Finding the strain along [110] under uniaxial stress that gives AlAs (zinc blende) the wanted phonon-limited electron mobility at 300 K across the stress

In this exercise, the strain along [110] under uniaxial stress is varied until the phonon-limited electron mobility at 300 K across the stress of AlAs (zinc blende) lies within 10.00 cm²/(V s) of 519.62 cm²/(V s). The phonon-limited electron mobility at 300 K across the stress is calculated with PBEsol in Quantum ESPRESSO 7.5. The mobility also draws on other calculations: HSE06 bands from VASP, and GGA electron–phonon couplings from Quantum ESPRESSO. Runs can only be set up at the following settings: -3, -1.5, 0, +1.5 and +3 %.

A first calculation at 0 % yields 455.93 cm²/(V s).
At this point the result is too low, but one run cannot show the direction. A second run at +3 % yields 288.11 cm²/(V s).
The last two runs, joined by a straight line, point to about -1.1 %. At -1.5 %, the nearest setting available, the result is 523.62 cm²/(V s).
Since this is within the tolerance, no further runs are needed. In total the search took three runs.

To summarise, the next table shows all of these runs in the order they were performed.

```
strain (%)  phonon-limited electron mobility at 300 K across the stress (cm²/(V s))
0                                                                            455.93
3                                                                            288.11
-1.5                                                                         523.62
```